Adjusting share of N replaced by C to set the density of states near the Fermi level of ZrHf4N5 (Immm)

The question was at which share of N replaced by C the density of states near the Fermi level of ZrHf4N5 (Immm) reached 0.282 states/eV per atom, within 0.003 states/eV per atom. It was answered with PBEsol calculations in Quantum ESPRESSO. Runs were available for 0, 20, 80 and 100 %, and only for these.

The first run, at 80 %, gave 0.155 states/eV per atom.

Too low so far. The direction could not be told from one run, so a run at 0 % was added, which gave 0.291 states/eV per atom.

The target was enclosed by the runs at 0 % and 80 %. The next run, at 20 %, lay between them and gave 0.276 states/eV per atom.

The closest result was 0.276 states/eV per atom, obtained with 20 %. No setting fell within the tolerance: the neighbouring settings 0 % and 20 % gave results on either side of 0.282 states/eV per atom, and a straight line between them reached it at about 12 %.